### Ag2Pt3Ru5 (Cmmm): determination of the strain along [100] under uniaxial stress required for a specified mean nearest-neighbour distance

The task is to find the strain along [100] under uniaxial stress at which the mean nearest-neighbour distance of Ag2Pt3Ru5 (Cmmm) reaches 2.647 Å, to within 0.001 Å. Calculations with CHGNet 0.3.0 in the chgnet package are used to answer it. Runs are limited to -3, -1.5, 0 and +1.5 %, and no intermediate settings are available.

The initial run was made at +1.5 % and gave 2.653 Å. Because stretching a crystal usually moves its atoms apart, a value that is too high points towards 0 %. That setting is run next and yields 2.647 Å. The value falls within tolerance, which concludes the search after two runs.